For NaSb3O9 (P6/mmm), the biaxial strain in the (0001) plane is sought at which the in-plane stress equals −3.35 GPa to within 0.70 GPa. The runs are done with PBE in Quantum ESPRESSO 7.5. Runs are available only at -2, -1, +1 and +2 %.

At +2 %, the first result is 6.11 GPa. It is known that more stretching needs more tensile stress. The value so far being too high, −1 % was chosen next and gave −3.66 GPa. The target of −3.35 GPa is met within the tolerance, and the search is complete.